Dependence of the minimum direct gap of Li2O (antifluorite) on biaxial strain in the (111) plane

For Li2O (antifluorite), the biaxial strain in the (111) plane yielding a minimum direct gap of 5.436 eV to within 0.010 eV is sought. PBEsol calculations with Quantum ESPRESSO 7.5 are used for this purpose. Runs could be performed at -1.6, -0.8, 0, +0.8 and +1.6 % only.

A value of 5.336 eV results from the initial calculation at 0 %. A value below the target is obtained, so a second point is required to establish the trend. At −0.8 %, 5.410 eV results. Since the target has not yet been reached, the setting is moved further in the same direction to −1.6 %, where 5.474 eV is obtained. No setting meets the tolerance. The neighbouring settings −1.6 % and −0.8 % give results either side of the target of 5.436 eV, but neither lies close enough. The nearer is −0.8 %, with 5.410 eV, and a straight line between the two results reaches 5.436 eV at about −1.12 %.